# Finding the strain along [1-100] under uniaxial stress that gives TiO2 (P3_221) a chosen volume per atom

Using PBEsol in VASP, we look for the strain along [1-100] under uniaxial stress that brings the volume per atom of TiO2 (P3_221) to 19.78 Å³, within 0.01 Å³. Here the calculation accepts only a few settings, namely -1.6, -0.8, 0, +0.8 and +1.6 %.

We begin at -1.6 %, which gives 19.62 Å³. The value so far is too low. Since stretching a crystal usually gives it more volume, we move to 0 %, which gives 19.71 Å³. A straight line through the last two runs reaches the target at about +1.24 %. The nearest available setting is +1.6 %, which gives 19.78 Å³. This is within the tolerance, so the search stops here.

The table below lists every run described above, in the order in which we made them.

| strain (%) | volume per atom (Å³) |
|---|---|
| -1.6 | 19.62 |
| 0 | 19.71 |
| 1.6 | 19.78 |